## Finding the biaxial strain in the (001) plane that gives FeNi (Cm) its target density

At which biaxial strain in the (001) plane does the density of FeNi (Cm) hit 8.24 g/cm³, within 0.01 g/cm³? We find out by running PBE calculations in VASP 6.6.1. Keep in mind that the calculations can only be done at -2, -1, 0, +1 and +2 %.

Starting point: -2 %, which gives 8.53 g/cm³. So far the result is too high. We know that stretching a crystal usually lowers its density, so that points to 0 % as the next setting. It gives 8.39 g/cm³.

The straight line through the two most recent runs hits the target around +2.1 %. At +2 %, the nearest available setting, we get 8.24 g/cm³. Good enough: it is inside the tolerance band around 8.24 g/cm³, so no further runs are needed.

All of the runs mentioned so far are summarised below, in the sequence in which they were made.

\begin{tabular}{lr}
\hline
strain (\%) & density (g/cm³) \\
\hline
-2 & 8.53 \\
0 & 8.39 \\
2 & 8.24 \\
\hline
\end{tabular}